Target: an effective electron mass of 1.040 mₑ ± 0.006 mₑ for SrCaC2O6 (Pmc2_1). Setting varied: biaxial strain in the (001) plane. Method: r2SCAN+D4 in VASP 6.6.1. All calculations used structures relaxed beforehand with r2SCAN. Runs are available only at 0, +0.75, +1.5 and +2.25 %.

A first calculation at 0 % yields 1.019 mₑ. A run at one limit of the range gave a value that is too low. The search can only move inward from there. Next comes +1.5 %, with a result of 1.102 mₑ. Since the runs at 0 % and +1.5 % bracket the target, +0.75 % is tried next and gives 1.036 mₑ. The search is complete after three runs, since this value is within the tolerance.

The table below lists all runs described above in the order in which they were made.

| strain (%) | electron mass (mₑ) |
|---|---|
| 0 | 1.019 |
| 1.5 | 1.102 |
| 0.75 | 1.036 |